We want to know the biaxial strain in the (0001) plane for which the strain normal to the plane of Ni4Si3Ge (R3) comes to -1.707 % within 0.400 %. Calculations with MACE-MPA-0, carried out in MACE, will tell us. Only -3, -1.5, +1.5 and +3 % are available as settings for the runs, and any answer must be chosen from among them.

The first calculation, at -3 %, yields 4.094 %. Our current result is too high, and we know that a crystal that is stretched in a plane usually gets thinner across it. This tells us which side of the range to search, and the next run, with -1.5 %, gives 1.897 %. A straight line through the last two runs reaches the target at about +1.0 %. The nearest available setting is +1.5 %, and it gives -1.716 %. The result is within the accepted tolerance, so we can stop.